At what share of Cl replaced by Br does the band gap of KCl (rock salt) come to 5.70 eV, within 0.03 eV? This is settled by calculations with HSE03 in VASP. The crystal structures had been relaxed beforehand with PBEsol. No settings other than 0, 25, 50, 75 and 100 % were accessible to the calculations.

A first calculation at 75 % gives 5.60 eV.

With the value too low and only one run so far, a second run at 50 % is needed. It yields 5.77 eV.

The target of 5.70 eV lies between the results for the neighbouring settings 50 % and 75 %, yet neither comes within the tolerance. The closer is 50 %, with 5.77 eV, and a straight line between the two results reaches the target at about 60 %.